# Biaxial strain in the (0001) plane as a route to a target maximum zone-centre phonon frequency without LO shift in Al2O3 (R3m)

Task: find the biaxial strain in the (0001) plane that gives Al2O3 (R3m) a maximum zone-centre phonon frequency without LO shift of 866.37 cm⁻¹, within 4.00 cm⁻¹. The answer comes from PBEsol calculations done in the unnamed plane-wave code. Only -0.75, 0, +0.75 and +1.5 % are possible as settings for the runs.

The first run, at 0 %, gives 838.48 cm⁻¹. The value is too low. With only one run the direction is unknown, so the next run is at -0.75 %. It gives 868.89 cm⁻¹. This is within the tolerance. The search is complete.